Here we search for the strain along [010] under uniaxial stress at which the volume per atom of NiAs2 (Pnnm) equals 16.56 Å³ to within 0.01 Å³, using PET-OMat-S in UPET 0.3.1. The workflow supports runs at 0, +1.2, +2.4 and +3.6 % and at no other settings.

The starting point is +2.4 %, with a result of 16.75 Å³.

The value so far is too high. Since stretching a crystal usually gives it more volume, the next setting to try is 0 %, which gave 16.56 Å³.

That is inside the tolerance for a target of 16.56 Å³, so we stop after two runs.